**Going through crystals that contain niobium for one with the wanted density of states near the Fermi level**

This search goes through 11 crystals that contain niobium looking for a density of states near the Fermi level of 0.431 states/eV per atom (tolerance 0.010 states/eV per atom). Each candidate is calculated on its own, using r2SCAN+D3(BJ) in the unnamed plane-wave code. Below is the mean nearest-neighbour distance per candidate, as found in earlier calculations.

| candidate | mean nearest-neighbour distance (Å) |
|---|---|
| NbTe2 (P6_3/mmc) | 2.7972 |
| NbRh (P4/mmm) | 2.7730 |
| NbSnS4 (P-6m2) | 2.5355 |
| TiNbS4 (P-6m2) | 2.4530 |
| NbW (Cmmm) | 2.7774 |
| TiNbSi3Ge (C2) | 2.5460 |
| NbAlRhRu (P4mm) | 2.6037 |
| TiNbSe (P4/nmm) | 2.6431 |
| Nb5CN4 (R-3m) | 2.1888 |
| NbO2 (R3m) | 2.0685 |
| NbC2 (P6/mmm) | 2.0191 |

For crystals that contain niobium, past results show mean nearest-neighbour distance and density of states near the Fermi level mostly rising together: a larger mean nearest-neighbour distance, a higher density of states near the Fermi level. That steers the search.

The first run is NbTe2, giving 0.984 states/eV per atom.

Since the value exceeds the target, the next candidate is NbC2, whose mean nearest-neighbour distance is smaller at 2.0191 Å. Its result is 0.433 states/eV per atom.

This one fits 0.431 states/eV per atom within the tolerance, so the search ends here after two runs.